## Biaxial strain in the (111) plane needed for a chosen band gap in LaAlO3 (cubic perovskite)

Which biaxial strain in the (111) plane brings the band gap of LaAlO3 (cubic perovskite) to 3.47 eV? We accept results within 0.02 eV. Each run is done with Quantum ESPRESSO at the PBE+D3(BJ) level. The list of possible settings is fixed: 0, +1.5, +3 and +4.5 %. Runs at other settings are not possible.

Run 1 is at 0 % and gives 3.56 eV. The opening run used one end of the settings. Its value is above what we want. Only the settings on one side can help now. With +3 %, the result is 3.36 eV. A straight line through the last two points hits the target near +1.3 %. Running at +1.5 %, the closest setting, gives 3.46 eV. That is within the tolerance of the target. The search ends here.